The aim here is to identify, among 11 crystals of space group Fddd, a crystal whose formation energy equals -1.2605 eV/atom within 0.0300 eV/atom. Candidates are calculated one after another with PBEsol in GPAW 26.7.0. For each candidate, the volume per atom has been determined in earlier calculations. These values are collected below.

```
candidate  volume per atom (Å³)
HfSi2                    15.815
K2VAgS4                  25.020
Cs2NaTaS4                34.585
Rb2Pd3Se4                26.282
TiGe2                    15.506
TaSi2                    14.431
Ga2Ru                    13.957
TaGe2                    15.941
Cs2TaAgS4                31.528
HfGe2                    17.275
ZrSi2                    16.205
```

Earlier results for crystals of space group Fddd show that those with a larger volume per atom mostly have a lower formation energy, and this guides the choice of candidates. For HfSi2, the first candidate, the calculation yields -0.6112 eV/atom. This result is too high, so a crystal with a larger volume per atom is taken next: Cs2TaAgS4, with a volume per atom of 31.528 Å³. It gives -1.0956 eV/atom. Since the value exceeds the target, the next candidate should have a larger volume per atom. The choice falls on Cs2NaTaS4 (34.585 Å³), which gives -1.2407 eV/atom. Accordingly, this is the crystal that was looked for, and no further candidates need be examined.